The aim is to find the biaxial strain in the (0001) plane at which the band gap of AlAsO4 (P3_121) reaches 3.942 eV, to within 0.009 eV. This is determined from calculations with PBEsol in Quantum ESPRESSO. Results can only be obtained for 0, +1.5, +3 and +4.5 %.

The search begins at 0 %, which gives 4.047 eV. With the first result too high at an end of the range, only one side of the settings was left to try. Setting +3 % came next and yielded 3.964 eV. The last two runs, joined by a straight line, reach the target at approximately +3.8 %. The next run is therefore at +4.5 %, which gives 3.917 eV. The search stops here with no setting inside the tolerance. Between the neighbouring settings +3 % and +4.5 % the result passes 3.942 eV, and a straight line through the two results reaches it at roughly +3.7 %. The closest actual result is that of +3 %, 3.964 eV.